The question for MnFe2O4 (spinel) is this: at which strain along [100] under uniaxial stress does its volume per atom come to 10.67 Å³, within 0.01 Å³? Calculations with rigid-ion Morse in LAMMPS will tell us. In answering this, we are restricted to the settings at which a run can be made, namely -4.5, -3, -1.5 and 0 %.

The search opens with a run at 0 %, which gives 10.79 Å³. To correct a value that is too high, we use the fact that stretching a crystal usually gives it more volume. It points to -3 % as the next setting, for which we find 10.67 Å³. The result therefore lies close enough to the target of 10.67 Å³, and we stop after two runs.